For Ta2NbVO10 (Pm), I'm looking for the biaxial strain in the (100) plane that gives a volume per atom of 14.296 Å³ ± 0.030 Å³, using PET-OMat-S in UPET. Calculations were possible at -1, 0, +1 and +2 %, and at no other settings.

At +1 % the result is 14.088 Å³.

Stretching a crystal usually gives it more volume. Given that the value is too low, +2 % is the sensible next setting, and it gives 14.289 Å³.

That meets the target of 14.296 Å³ within the tolerance. The search is finished.